Screening crystals that contain antimony for a target minimum direct gap

From a set of 10 crystals that contain antimony, a crystal with a minimum direct gap of 2.7 eV is sought, with a tolerance of 0.1 eV. The minimum direct gap is computed for one candidate at a time using PBEsol in VASP. The atomic positions and cell parameters were fixed at the result of a preceding relaxation with PBE.

The mean atomic mass is already known for each candidate and is listed in the following table.

<table>
<tr><th>candidate</th><th>structure</th><th>mean atomic mass (u)</th></tr>
<tr><td>Tl2BiSbTe4</td><td>C2/m</td><td>156.2</td></tr>
<tr><td>Li4CuAgSb2</td><td>R3m</td><td>55.3</td></tr>
<tr><td>Zn3Sb2O8</td><td>C2/c</td><td>43.7</td></tr>
<tr><td>Sr4Sb2O</td><td>I4/mmm</td><td>87.1</td></tr>
<tr><td>SbAsO4</td><td>Pnna</td><td>43.4</td></tr>
<tr><td>Cs2AgSbCl6</td><td>Fm-3m</td><td>70.8</td></tr>
<tr><td>BaSb2O6</td><td>P-31m</td><td>53.0</td></tr>
<tr><td>Sr4AlSbO8</td><td>C2/m</td><td>44.8</td></tr>
<tr><td>AlSbO4</td><td>P3_121</td><td>35.5</td></tr>
<tr><td>Al3SbAs2</td><td>I-4m2</td><td>58.8</td></tr>
</table>

In earlier results for crystals that contain antimony, those with a higher mean atomic mass have mostly shown a smaller minimum direct gap. The search makes use of this relation when selecting candidates. Starting with SbAsO4, the result obtained is 1.8 eV. The value lies below the target. The search therefore moves to AlSbO4, whose mean atomic mass of 35.5 u is lower, and obtains 2.6 eV. This crystal is therefore the one sought, and the search ends after two runs.